**Finding the pressure at which Hf3Nb2C5 (R-3m) reaches a target mean nearest-neighbour distance**

For Hf3Nb2C5 (R-3m), the aim is to find the pressure at which the mean nearest-neighbour distance comes to 2.2344 Å, within 0.0010 Å, using PBEsol calculations in the unnamed plane-wave code. Only the settings 0, 2.5, 5 and 10 GPa were available for the runs.

Starting at 2.5 GPa, the calculation gives 2.2533 Å. It is known that pressure usually brings the atoms closer together. With the present value too high, the next run therefore uses 5 GPa, which yields 2.2470 Å. Drawing a straight line through the last two results puts the target at about 10.0 GPa, so the next run is at 10 GPa, the nearest setting available. It gives 2.2349 Å. Since this result is close enough to the target of 2.2344 Å, the search ends.